A crystal with a change in volume per atom of 0.61 %, within a tolerance of 0.10 %, is sought among 12 point defects in crystals that contain selenium. Calculations are performed one crystal at a time, with PET-OMat-S+D3(BJ) in UPET.

The following values of distance to the site's neighbours were taken from earlier calculations on the candidates.

\begin{tabular}{lrrr}
\hline
candidate & crystal structure & defect & mean distance to neighbours (Å) \\
\hline
ZrHf2Se5S & P3m1 & Sc-doped, cell of 63 atoms & 2.686 \\
In2SeS & P-6m2 & N-doped, cell of 32 atoms & 2.153 \\
WMo3Se2S6 & P3m1 & 16.7\% N & 2.003 \\
Ga2TeSe & P-6m2 & S-doped, cell of 32 atoms & 2.378 \\
Mo3SeS5 & Cm & 10\% Cl & 2.475 \\
Bi2SeO2 & I4/mmm & P-doped, cell of 25 atoms & 2.591 \\
BiSb3Te5Se & R3m & I-doped, cell of 30 atoms & 3.205 \\
WTeSe & P-6m2 & Mo-doped, cell of 24 atoms & 2.704 \\
CdSe & rock salt & Br-doped, cell of 32 atoms & 2.941 \\
GaInSe2 & P-6m2 & 12.5\% Pb & 2.795 \\
ZrHfSe2S2 & P3m1 & As-doped, +2.4\% biaxial strain in the (0001) plane, cell of 24 atoms & 2.650 \\
Sn3Se5S & P3m1 & Cl-doped, cell of 36 atoms & 2.812 \\
\hline
\end{tabular}

For point defects in crystals that contain selenium, earlier results indicate that the change in volume per atom is mostly larger where the distance to the site's neighbours is larger. The candidates are chosen on this basis.

Starting with P-doped Bi2SeO2, a value of 4.69 % was obtained. To bring the value down, the search moved to a smaller distance to the site's neighbours: WMo3Se2S6 with 16.7% N, with 2.003 Å, gave -0.88 %. Joining the last two results by a straight line, the target corresponds to a distance to the site's neighbours of approximately 2.160 Å. The calculation for N-doped In2SeS, the nearest remaining candidate at 2.153 Å, gave -2.21 %. Against the expected trend, N-doped In2SeS moved the value further from the target. Factors other than the distance to the site's neighbours therefore play a part, and the search goes on. As the last result is too low, Mo3SeS5 with 10% Cl, with a larger distance to the site's neighbours (2.475 Å), was calculated next and gave 0.58 %. This is within the tolerance of the target, so this crystal is the one sought, and the search was ended after four runs.